Goal: an electron affinity of 2.49 eV (tolerance 0.02 eV) for MgSiN2 (Pna2_1), by adjusting the thickness of a film with (010) faces. Method: optB88-vdW in SIESTA 5.4.2. The crystal structures were relaxed beforehand with PBE. Calculations can be carried out at 6.5, 9.7, 13 and 16.2 Å and at no other setting.

Starting point: 6.5 Å, result 2.79 eV. Because the first result was too high at the extreme setting, only one side of the range is left to search. I took 13 Å next and obtained 2.52 eV. The last step went the right way but not far enough, so I ran 16.2 Å next. It gave 2.48 eV. With 2.48 eV at 16.2 Å, the target of 2.49 eV is met after three runs.